Using r2SCAN in VASP 6.6.1, the pressure is varied until the mean nearest-neighbour distance of GaIn6SbAs6 (R3m) lies within 0.0010 Å of 2.6022 Å. Only the settings 0, 0.5, 1 and 1.5 GPa were available for the runs.

The first run, at 0 GPa, gives 2.6191 Å. With the value too high, the choice of the next setting follows from the fact that pressure usually brings the atoms closer together. It is 0.5 GPa, with a result of 2.6118 Å.

According to a straight line through the two latest runs, the target should be met near 1.16 GPa. The nearest setting, 1 GPa, gives 2.6047 Å. The last step went the right way but not far enough, so the next run is at 1.5 GPa, further on. It gives 2.5980 Å. The search ends without a match. Settings 1 GPa and 1.5 GPa are neighbours and their results bracket 2.6022 Å, yet both fall outside the tolerance. Of the two, 1 GPa comes closest at 2.6047 Å. Linear interpolation puts the target at about 1.19 GPa.